The task is to find the pressure at which SrSe (rock salt) has a band gap of 1.906 eV, within 0.009 eV, using PBEsol+SOC in Elk. All structures come from an earlier relaxation with r2SCAN. Calculations are available only at the following settings: 0, 1, 2 and 4 GPa.

Starting at 0 GPa, the value comes out as 1.995 eV. A value that is too high at an extreme setting leaves one direction open. The search moves to 2 GPa, which gives 1.901 eV.

The target of 1.906 eV is thus met within the tolerance, and the search stops here. By interpolation, the setting for exactly 1.906 eV is about 1.89 GPa.